# A search of crystals that contain titanium for a specified elastic constant C44

The task was to identify which of 14 crystals that contain titanium has an elastic constant C44 of 164.4 GPa within 8.0 GPa. The elastic constant C44 was computed successively for individual candidates with PBEsol in VASP 6.6.1.

Earlier calculations provide the volume per atom for all candidates, as summarised below.

| candidate | structure | volume per atom (Å³) |
|---|---|---|
| Ti3Sb | Pm-3n | 17.11 |
| BaTiO3 | cubic perovskite | 12.53 |
| TiNbRu6 | P4/mmm | 14.02 |
| LuTiN2 | P4/mmm | 11.12 |
| TiNbC | R3m | 13.34 |
| TiRe | CsCl type | 14.64 |
| Ti2RuSi2 | P4/mbm | 14.28 |
| Ba2TiPbO6 | P4/mmm | 14.12 |
| Hf2TiC2N | P3m1 | 11.24 |
| TiTaAlW | F-43m | 15.98 |
| TiSiO4 | I-4m2 | 10.06 |
| Ti2CO | R-3m | 9.79 |
| ZrTi2N3 | I4/mmm | 10.28 |
| HfTi2CN2 | P-3m1 | 10.27 |

Earlier results establish a tendency within crystals that contain titanium: those with a larger volume per atom mostly have a lower elastic constant C44. The candidates were chosen with this in mind.

1. The first candidate, Ba2TiPbO6, gives an elastic constant C44 of 83.8 GPa.
2. Since the result is too low, LuTiN2, whose volume per atom is smaller at 11.12 Å³, was calculated next, giving 165.7 GPa.

This agrees with the target of 164.4 GPa within the tolerance, so this crystal is the one sought, identified after two runs.